# Finding the pressure at which TiWO4 (Cmmm) reaches a set lattice parameter b

Problem: at which pressure does the lattice parameter b of TiWO4 (Cmmm) reach 6.813 Å, within 0.004 Å? Calculations with optB88-vdW in CP2K answer this. Results can be obtained for 0, 2, 4, 6 and 8 GPa, and for no other settings.

To begin, 0 GPa is tried, giving 6.873 Å. Next step: 4 GPa, chosen because the value is too high and pressure usually shortens the lattice parameters. This run gives 6.834 Å.

A straight line through the last two runs reaches the target at about 6.2 GPa. The nearest available setting is 6 GPa, which gives 6.815 Å. Since this lies within the tolerance of the target value, no further runs are needed.